**Matching a wanted minimum direct gap in CdSe (wurtzite) by changing the biaxial strain in the (11-20) plane**

You want to know what biaxial strain in the (11-20) plane brings the minimum direct gap of CdSe (wurtzite) to 1.285 eV, give or take 0.008 eV. I find out with HSE06@PBE in GPAW 26.7.0. Before these calculations, PBEsol serves to relax the crystal structures. I can run the calculations at -1.6, -0.8, 0, +0.8 and +1.6 % and at no other settings.

Starting at 0 %, I get a value of 1.434 eV. That is too high, and one run does not tell me which way to go, so I make a second run at -0.8 %. It gives 1.438 eV. That step takes me further from the target. I go the other way to +0.8 % and get 1.365 eV. A straight line through the last two results points to about +2.55 %. I run +1.6 %, the closest setting available, and it gives 1.289 eV. That is within the tolerance, and the search stops here.